Which of 14 crystals of space group P6/mmm has a Grüneisen parameter of 1.529, within 0.030? We calculated the Grüneisen parameter with PBEsol in VASP 6.6.1, one candidate at a time. Earlier calculations provide the shear modulus for all candidates, as summarised below.

| candidate | shear modulus (GPa) |
|---|---|
| CaCu5 | 46 |
| ScB2 | 202 |
| VB2 | 257 |
| TaAl2 | 53 |
| Hf3TaB8 | 244 |
| Y3ZrB8 | 176 |
| CaZn5 | 47 |
| ScHf3B8 | 254 |
| YB2 | 161 |
| YGa2 | 59 |
| MgSc3B8 | 182 |
| LaGa2 | 57 |
| HfNb3B8 | 228 |
| SrZn5 | 37 |

The choice of candidates was guided by earlier results for crystals of space group P6/mmm, in which a higher shear modulus mostly goes with a smaller Grüneisen parameter.

For ScHf3B8, the first candidate, the calculation yields 1.333. As the result falls short of the target, we turned to a crystal with a lower shear modulus, namely MgSc3B8 (182 GPa), which yields 1.236. The result for MgSc3B8 runs counter to the rule of thumb, and the shear modulus therefore cannot be the only consideration. With the value below the target, the search moved to YGa2, a crystal with a lower shear modulus (59 GPa), which gives 1.509. This crystal thus satisfies the target of 1.529 within the tolerance and is the one sought.